### Strain along [100] under uniaxial stress and the volume per atom of Ba2ScTaO6 (Pmm2)

The goal is the strain along [100] under uniaxial stress at which Ba2ScTaO6 (Pmm2) has a volume per atom of 13.939 Å³, to within 0.020 Å³. Runs use r2SCAN in VASP. Runs are restricted to -3, -1.5, 0, +1.5 and +3 %, and no other settings can be requested.

Starting at 0 %, the result is 14.105 Å³. The value so far is too high. Since stretching a crystal usually gives it more volume, the next setting is -3 %, which gives 13.930 Å³. This meets the target of 13.939 Å³ within tolerance, and the search ends after two runs in total. An interpolation between the runs puts the exact value of 13.939 Å³ at about -2.85 %.